## Locating a crystal of required formation energy among crystals of four elements

A crystal is sought among 10 crystals of four elements whose formation energy lies within 0.04 eV/atom of -0.75 eV/atom. The candidates are calculated in turn with PBEsol, run in GPAW 26.7.0.

Earlier calculations give the following values of mean nearest-neighbour distance for the candidates.

\begin{tabular}{lrr}
\hline
candidate & structure & mean nearest-neighbour distance (Å) \\
\hline
Al2In2Se5S & C2 & 2.54 \\
ZrHf2NbS8 & P-4m2 & 2.51 \\
Cu2SeSO8 & Amm2 & 1.64 \\
Al3SbAsP & Imm2 & 2.47 \\
MgHgPb2As4 & I-4 & 2.64 \\
Ge3Sn2Se2S3 & Cm & 2.53 \\
NaAl2AgSe4 & I-4 & 2.48 \\
LuYCl3F3 & Fmm2 & 2.29 \\
Zr2TiTaSi4 & Pmm2 & 2.66 \\
TaWMo3P5 & P3m1 & 2.45 \\
\hline
\end{tabular}

Earlier results for crystals of four elements show that those with a larger mean nearest-neighbour distance mostly have a higher formation energy. This guides the choice of candidates.

The calculation for LuYCl3F3, the first candidate, gives a formation energy of -3.15 eV/atom.

Since the value falls short of the target, we turn to a crystal with a larger mean nearest-neighbour distance, Zr2TiTaSi4 (2.66 Å). Its result is -0.56 eV/atom.

From a linear estimate, the target corresponds to a mean nearest-neighbour distance of roughly 2.63 Å. We therefore calculate MgHgPb2As4, whose mean nearest-neighbour distance of 2.64 Å is nearest to this, and obtain 0.02 eV/atom.

Against the rule of thumb, MgHgPb2As4 lies further from the target than the previous candidate. Factors other than the mean nearest-neighbour distance also play a part. The search continues. A candidate with a smaller mean nearest-neighbour distance should bring the value down. The next one is TaWMo3P5, whose mean nearest-neighbour distance is 2.45 Å, and it gives -0.75 eV/atom.

Its result lies within the tolerance, so this is the crystal that was looked for.